At which pressure does the lattice parameter c of Si5GeC4 (P3m1) come to 14.6543 Å, within 0.1000 Å? We answer this with r2SCAN calculations in the unnamed plane-wave code. Runs are available at 0, 8, 12 and 16 GPa and at no other setting.

At 0 GPa, the first calculation yields 16.1494 Å.
It is known that pressure usually shortens the lattice parameters. As the present result is too high, the search continues with 8 GPa and finds 14.6194 Å.
That meets the target of 14.6543 Å within the tolerance, and the search stops after two runs.